## Which of the films with (11-20) faces that contain carbon reaches a given electron affinity

The runs below search 11 films with (11-20) faces that contain carbon for one whose electron affinity is 4.18 eV, allowing 0.07 eV either way. Each run covers one candidate and uses PBE in Quantum ESPRESSO. The following table collects the band gap of the candidates, as found in earlier calculations.

| candidate | crystal structure | film | band gap (eV) |
|---|---|---|---|
| SiC(11-20) | P-6m2 | 10.8 Å | 0.689 |
| Al2Ga2C3(11-20) | R-3m | 8.4 Å | 0.852 |
| BaCd2TeC(11-20) | P3m1 | 4.4 Å | 0.683 |
| Sc2SeC(11-20) | P3m1 | 3.8 Å | 0.998 |
| K2PdC2(11-20) | P-3m1 | 10.4 Å | 1.159 |
| Si3SnC4(11-20) | R3m | 6.4 Å | 0.512 |
| GeSn2C(11-20) | P3m1 | 7.9 Å | 0.362 |
| Al4C3(11-20) | R-3m | 5.0 Å | 0.273 |
| ZrSiC2(11-20) | P6_3mc | 8.3 Å | 0.977 |
| SiPbC2(11-20) | P6_3mc | 5.1 Å | 0.282 |
| TiSi3C4(11-20) | P3m1 | 6.3 Å | 1.097 |

Within films with (11-20) faces that contain carbon, previous results show an opposite trend between the two properties: as the band gap increases, the electron affinity mostly decreases. The next candidate is chosen with this in mind.

The first candidate is GeSn2C(11-20), and its electron affinity comes out as 4.09 eV. Too low, so the next choice is SiPbC2(11-20), whose band gap is smaller (0.282 eV). The result is 4.19 eV. This crystal fits the search, and no further candidates are needed.